## Locating a crystal with a set formation energy among crystals of space group Pm that contain arsenic

Which of 14 crystals of space group Pm that contain arsenic has a formation energy of −0.15 eV/atom, within 0.02 eV/atom? Candidates are run in turn with LDA in CP2K. The table below gives the mean atomic mass of every candidate, known in advance.

| candidate | mean atomic mass (u) |
|---|---|
| Al3InSb2As2 | 73.64 |
| Ga6As4PN | 63.58 |
| Sc3AlGa4As8 | 65.01 |
| Sb2As2Te3Se3 | 101.31 |
| AlGa4In3As8 | 78.11 |
| ScAlGa4In2As8 | 73.74 |
| AlGa2InBi2As2 | 106.13 |
| Al2InSbAs4 | 73.78 |
| Al6As4PN | 42.21 |
| Al3B5As8 | 45.90 |
| Al2Ga2AsN3 | 38.79 |
| Al8As3P5 | 37.22 |
| GaB2AsN4 | 27.79 |
| In6As4PN | 86.13 |

In earlier results for crystals of space group Pm that contain arsenic, mean atomic masses and formation energies mostly moved in the same direction: a higher mean atomic mass, a higher formation energy. This trend guides the selection here. First candidate: Al2Ga2AsN3. Calculated formation energy: −0.76 eV/atom. Below target. The next candidate, Sb2As2Te3Se3, has a higher mean atomic mass of 101.31 u and returns −0.06 eV/atom. The last two results, joined by a straight line, point to a mean atomic mass of roughly 93.27 u. Next: In6As4PN (86.13 u), result −0.13 eV/atom. That matches the target of −0.15 eV/atom, so this crystal is the one sought. The search is complete after three runs.